# A set elastic constant C13 sought among crystals of four elements

Of 12 crystals of four elements, one was sought with an elastic constant C13 of 268 GPa, within 5 GPa. The elastic constant C13 was calculated candidate by candidate, using MACE-MPA-0 in MACE 0.3.16. The volume per atom of each candidate was already known from earlier calculations:

| candidate | structure | volume per atom (Å³) |
|---|---|---|
| Ba2HfTiO6 | P4/mmm | 14.02 |
| Hf2FeCuO6 | R3 | 11.95 |
| Zr3Sn2Pb5O15 | R3m | 14.96 |
| ZrHfCN | P3m1 | 12.44 |
| TaNbAg2O6 | P4/m | 12.68 |
| In4CdAs4Te | R3m | 31.03 |
| CrMo3C2N2 | P-3m1 | 9.66 |
| Co3Ni3WMo | P-6m2 | 11.73 |
| Lu2YAlO6 | R32 | 13.62 |
| TiNb2CN2 | I4/mmm | 10.66 |
| LaTaSi2O8 | I-4m2 | 12.10 |
| CeTi2Si2Sb | P4mm | 20.43 |

Earlier results for crystals of four elements showed that those with a larger volume per atom mostly had a lower elastic constant C13. This guided the choice of candidates.

1. The search began with Zr3Sn2Pb5O15. Result: 66 GPa.
2. Since the value was too low, the next candidate needed a smaller volume per atom. CrMo3C2N2, at 9.66 Å³, was run and gave 271 GPa.

CrMo3C2N2 met the target with 271 GPa, after two runs.